# SnPbO2 (single layer): finding the biaxial strain in its plane that gives the wanted film height

This entry records a search over biaxial strain in its plane for SnPbO2 (single layer). The target is a film height of 2.26 Å, within 0.01 Å, and each run is a PET-MAD-S 1.6 calculation in UPET. The available runs cover 0, +1, +2 and +4 % and nothing in between.

Starting at 0 %, I obtain 2.38 Å. My first run used a setting at one end of the available range, and the value came out too high. That left only the settings on one side. I ran +1 % next, and it gave 2.35 Å. Drawing a straight line through the last two results puts the target at about +4.0 %. At +4 %, the nearest setting I can use, the result is 2.27 Å. This lies close enough to the target of 2.26 Å, and I stopped after three runs.